Finding the biaxial strain in the (100) plane that gives SiGeAs2O (Cc) a chosen volume per atom

The volume per atom of SiGeAs2O (Cc) is to be brought to 20.4 Å³, within 0.1 Å³, by choosing the biaxial strain in the (100) plane. PET-MAD-S 1.6 calculations in UPET 0.3.1 are used. The possible settings are -3.6, -2.4, -1.2 and 0 %. Values between them were not calculated.

A first calculation at 0 % yields 20.8 Å³.

The last result was too high. In general, stretching a crystal usually gives it more volume. This led to −1.2 % as the next setting, with a result of 20.4 Å³.

This is close enough to the target. The search took two runs in all.